**Finding the thickness of a film with (11-20) faces that gives IrRu (R-3m) a chosen surface energy**

Our goal: tune the thickness of a film with (11-20) faces until the surface energy of IrRu (R-3m) comes to 3.43 J/m², to within 0.01 J/m². Each run is a PBEsol calculation done in GPAW. The list of possible settings is short: 4, 5.4, 6.7 and 8.1 Å. Nothing outside that list can be run.

First we try 6.7 Å. The result is 3.40 J/m². That is too low, and from one run we can't tell which way to go. So we try 5.4 Å as well, which gives 3.38 J/m². Since the last step went the wrong way, we try 8.1 Å on the opposite side and get 3.43 J/m². This result is close enough to the target of 3.43 J/m², which ends the search.